For Si9Ge (Cm), we vary the share of Si replaced by B and calculate the lattice parameter c with r2SCAN in the unnamed code until it meets 9.2302 Å, within 0.0100 Å. We can run calculations only at 0, 3.7, 5.56 and 11.11 %.

We start at 3.7 % and obtain 9.3594 Å. This is too high, and one run does not show which way to move, so the second run goes to 0 %. It gives 9.4616 Å.

The last step went the wrong way, so the next run moves to the other side, to 5.56 %. It gives 9.3308 Å. A straight line through the two latest results meets the target near 9.8 %, so the next run uses 11.11 % and returns 9.2236 Å. The result matches the target of 9.2302 Å within the tolerance, and the search stops after four runs.